Selection among films with (11-20) faces that contain copper by work function

A crystal is sought among 8 films with (11-20) faces that contain copper whose work function lies within 0.009 eV of 4.620 eV. The candidates are calculated in turn with LDA, run in VASP. Earlier calculations give the following values of mean nearest-neighbour distance for the candidates.

```
candidate           crystal structure   film  mean nearest-neighbour distance (Å)
SrCuAgSi(11-20)                   R3m  6.3 Å                               2.5183
In2CuIrSn2(11-20)                R-3m  4.5 Å                               2.6527
Al5Ni2Cu2Pt(11-20)               P3m1  6.0 Å                               2.4045
InNiCu(11-20)                    P3m1  4.2 Å                               2.4931
ZnCu(11-20)                      R-3m  5.2 Å                               2.4404
ZnCu3(11-20)                     R-3m  5.1 Å                               2.4168
Al4CuRu(11-20)                   R-3m  6.1 Å                               2.4425
CrCuSe2(11-20)                    R3m  7.3 Å                               2.3391
```

For films with (11-20) faces that contain copper, earlier results suggest that a larger mean nearest-neighbour distance usually comes with a smaller work function, so the choice follows that trend. First, Al4CuRu(11-20) is calculated, with a work function of 4.581 eV. The last value is too low. Choosing a smaller mean nearest-neighbour distance leads to ZnCu3(11-20), with a mean nearest-neighbour distance of 2.4168 Å, which gives 4.623 eV. This crystal is the one sought, and the search ends.